Among 10 crystals of four elements, a crystal with a volume per atom of 19.3 Å³, within 0.5 Å³, is sought. The candidates are calculated individually with vdW-DF-cx in SIESTA 5.4.2. The mean atomic mass of each candidate is already known and is listed below.

| candidate | structure | mean atomic mass (u) |
|---|---|---|
| Rb2AgPdF6 | Fm-3m | 50 |
| SrTi2PbO6 | P4/mmm | 49 |
| HfTiCN | P3m1 | 63 |
| WMo2Te4Se2 | P3m1 | 116 |
| Mo3Sn2Pb2C3 | P3m1 | 98 |
| Na2V3TeS6 | P-62m | 43 |
| MgAlGaO4 | Imma | 26 |
| TaMo3TeS7 | Cm | 68 |
| Ca2GaCuTe4 | I-42m | 90 |
| GaInSbN | Cm | 80 |

The selection is guided by a trend seen in earlier results for crystals of four elements: those with a higher mean atomic mass tend to have a larger volume per atom.

The first candidate is Rb2AgPdF6, with a volume per atom of 16.2 Å³. Being too low, the last result points to a higher mean atomic mass. TaMo3TeS7, with 68 u, is calculated next and gives 18.9 Å³. Since the value is sufficiently close to the target of 19.3 Å³, this is the crystal that was being looked for. The search required two runs.